## Pressure as a route to a target Fermi velocity in TiRu (CsCl type)

Which pressure gives TiRu (CsCl type) a Fermi velocity of 6.772 ×10⁵ m/s, within 0.020 ×10⁵ m/s, is determined here by calculations with LDA (VWN) in FLEUR. The structures used here had been relaxed beforehand with PBEsol. Runs could be performed at 0, 3, 6 and 9 GPa and at no other settings.

To begin with, a run at 0 GPa gives 6.669 ×10⁵ m/s. With the first run placed at the extreme end of the range and its result too low, the search could only move in one direction. 3 GPa was therefore tried next, giving 6.779 ×10⁵ m/s.

That result is within the tolerance, and no further runs were needed. Between the runs, interpolation gives about 2.81 GPa as the point where 6.772 ×10⁵ m/s is reached exactly.